The aim is to find, among 12 crystals that contain vanadium, one with a density of 3.9 g/cm³, within 0.3 g/cm³. Candidates are calculated one after the other with PET-OMAD-S in UPET.

The mean atomic mass of every candidate is already known and is listed below.

| candidate | mean atomic mass (u) |
|---|---|
| LiV2HO6 (R3) | 20.58 |
| Ba2TiVS6 (P-3m1) | 56.58 |
| VGaS4 (Cmcm) | 41.48 |
| YNb5VSn6 (Cmm2) | 101.28 |
| Hf2NbVSi4 (Pmmm) | 76.65 |
| Ta2NbVC4 (Pmm2) | 69.22 |
| V10Si3Sn3 (P-62m) | 59.36 |
| TaV (P2_1/m) | 115.95 |
| TiVB2 (C2/m) | 30.11 |
| HfVSi4 (Amm2) | 56.96 |
| ScVGaAs (Pmn2_1) | 60.14 |
| V2AsC (P6_3/mmc) | 47.20 |

Previous results on crystals that contain vanadium indicate that the density is mostly higher when the mean atomic mass is higher. This trend directs the search.

1. The calculation for HfVSi4 comes first and yields 6.6 g/cm³.
2. The value is too high. The candidate TiVB2 has a lower mean atomic mass, 30.11 u, and its result is 5.2 g/cm³.
3. This is too high, so the next candidate has a lower mean atomic mass: LiV2HO6, with 20.58 u. It gives 4.0 g/cm³.

LiV2HO6 meets the target of 3.9 g/cm³ with 4.0 g/cm³, after three runs.